We look among 8 crystals that contain carbon for one with a density of states near the Fermi level of 0.24 states/eV per atom, within 0.01 states/eV per atom. The candidates are calculated one after the other with revPBE, using FLEUR. Before these calculations, the structures were relaxed with r2SCAN.

The mean atomic mass is already known for every candidate and is listed in the table below.

| candidate | structure | mean atomic mass (u) |
|---|---|---|
| ZrTaC2 | R-3m | 74 |
| Al2PbC2 | P-3m1 | 57 |
| HfTiCN | P3m1 | 63 |
| HfTiAsC | P3m1 | 78 |
| HfTiPC | P3m1 | 67 |
| TiTaC2 | R-3m | 63 |
| TaVC2 | R-3m | 64 |
| Al2SnC2 | P-3m1 | 39 |

The choice is guided by earlier results for crystals that contain carbon, in which those with a higher mean atomic mass mostly have a higher density of states near the Fermi level as well.

Starting with HfTiAsC, we obtain a density of states near the Fermi level of 0.73 states/eV per atom. Since the value exceeds the target, the next candidate should have a lower mean atomic mass. This is Al2SnC2, at 39 u, which yields 0.24 states/eV per atom. This crystal is therefore the one we were looking for, and no further candidates need checking.